The question is which of 12 crystals that contain arsenic has a transverse speed of sound of 2.162 km/s, within 0.060 km/s. The transverse speed of sound is calculated for one candidate at a time with PET-OMAD-S in UPET.

For each candidate, volume per atom is already known from earlier calculations and is listed here:

```
candidate           volume per atom (Å³)
In5Sb4As (R3m)                      33.3
In6SbAs2P3 (P-4m2)                  27.7
Ga3AsPN (P3m1)                      17.8
Al2Ga2InAs5 (Imm2)                  23.8
GaInSbAs (P3m1)                     28.5
YAsO4 (I4_1/a)                      11.7
In6SbAs5 (Cm)                       29.3
AlGaIn2As4 (P3m1)                   25.5
YAsO4 (I4_1/amd)                    13.2
AlGa7Sb2As6 (R3)                    22.1
GaIn3Sb3As (Amm2)                   31.5
Ga2In2AsN3 (Cm)                     15.9
```

For crystals that contain arsenic, earlier results show that a larger volume per atom mostly goes with a lower transverse speed of sound. This was used to guide the choice.

Starting with AlGa7Sb2As6, a value of 2.390 km/s is found. As the result is above the target, AlGaIn2As4 was chosen next for its larger volume per atom (25.5 Å³). This gives 2.384 km/s. This is too high, so a crystal with a larger volume per atom is taken next: GaInSbAs, with a volume per atom of 28.5 Å³. It gives 1.957 km/s. A straight line through the last two results puts the target at a volume per atom of about 27.1 Å³. Of the remaining candidates, In6SbAs2P3 comes nearest (27.7 Å³), and it gives 2.195 km/s. With the target of 2.162 km/s matched within tolerance, the search ends at this crystal after four runs.